# Matching a desired minimum direct gap within a set of sheets that contain tellurium

Which of 13 sheets that contain tellurium has a minimum direct gap of 3.1 eV, within 0.1 eV? To find out, we calculate the minimum direct gap of one candidate after another with PBE+D3(BJ) in the unnamed code. The following table lists the mean nearest-neighbour distance of each candidate, taken from earlier calculations.

| candidate | form | mean nearest-neighbour distance (Å) |
|---|---|---|
| Ga3In3Te4Se2 | 2 layers | 2.628 |
| CdMoTeO6 | 2 layers | 1.874 |
| Bi5SbTe8Se | 2 layers | 3.057 |
| AlGaTe2 | 2 layers | 2.577 |
| BiSb3Te5S | 2 layers | 2.812 |
| InBi4SbTe9 | 2 layers | 3.038 |
| ZrGeTe4 | single layer | 2.741 |
| Al2GaInTeSe3 | 2 layers | 2.498 |
| BiSb5Te9 | 2 layers | 3.027 |
| ScSbTeSe2 | single layer | 2.803 |
| Bi2Sb2Te5Se | 3 layers | 3.030 |
| Sb4Te2SeS3 | 2 layers | 2.780 |
| Bi2Te3 | 3 layers | 3.099 |

Since earlier results for sheets that contain tellurium show that a larger mean nearest-neighbour distance mostly goes with a smaller minimum direct gap, the mean nearest-neighbour distance serves as a guide in this search.

1. We start with Sb4Te2SeS3, which gives 0.5 eV.
2. That is below the target, so we choose CdMoTeO6, whose mean nearest-neighbour distance of 1.874 Å is smaller. It gives 3.2 eV.

The search is complete after two runs, with this crystal as the result.